The question was at which pressure the density of HgSiO3 (C2/m) would be 7.915 g/cm³, with a tolerance of 0.030 g/cm³. It was answered by runs with PBE in SIESTA. Only the settings 0, 2, 4 and 6 GPa were open to calculation.

The first run, at 6 GPa, gave 8.207 g/cm³.

The result up to this point was too high. Because pressure raises the density, the setting was changed to 4 GPa. This gave 8.072 g/cm³.

From the last two runs, a linear estimate placed the target at roughly 1.7 GPa. The nearest setting available was 2 GPa, which gave 7.910 g/cm³.

This was within the tolerance, and the search ended.